The question was which of 11 crystals of space group P4/mmm reaches a linear thermal expansion coefficient at 300 K of 21 ×10⁻⁶/K within 1 ×10⁻⁶/K, and we answered it by calculating one candidate at a time with PBEsol in Quantum ESPRESSO 7.5.

Earlier calculations provide the Debye temperature for the candidates, as summarised in the table.

| candidate | elastic Debye temperature (K) |
|---|---|
| Na2IBr | 181.64 |
| LaScP2 | 393.42 |
| Sc2SbP | 380.94 |
| CaPbSe2 | 241.80 |
| HfTiC2 | 655.49 |
| TiGaN2 | 734.31 |
| La2SbP | 267.16 |
| K4TeSe | 170.91 |
| SrCa | 160.06 |
| Y2SbP | 332.02 |
| SnPbTe2 | 205.03 |

The choice is guided by earlier results for crystals of space group P4/mmm, in which a higher Debye temperature mostly came with a smaller linear thermal expansion coefficient at 300 K.

The first candidate is K4TeSe, whose linear thermal expansion coefficient at 300 K comes out as 27 ×10⁻⁶/K. This is too high, so we turned to a crystal with a higher Debye temperature: La2SbP, whose Debye temperature is 267.16 K, gives 11 ×10⁻⁶/K. Joining the last two results by a straight line suggests a Debye temperature of roughly 207.00 K. The closest remaining candidate is SnPbTe2, at 205.03 K, which yields 21 ×10⁻⁶/K. This lies within the tolerance around the target of 21 ×10⁻⁶/K, so this crystal is the one sought, found after three runs.